For LaAsP2 (C2/m), the biaxial strain in the (010) plane is varied until the in-plane stress equals −1.85 GPa within 0.30 GPa. All runs use PET-OMat-S in UPET. Calculations are possible at -3, -1.5, +1.5 and +3 % and at no other setting.

The first run is made at +3 %. Result: 3.10 GPa.

The value so far is too high. Since more stretching needs more tensile stress, −1.5 % was run next. It gave −1.80 GPa. This is close enough to the target. The search was completed in two runs.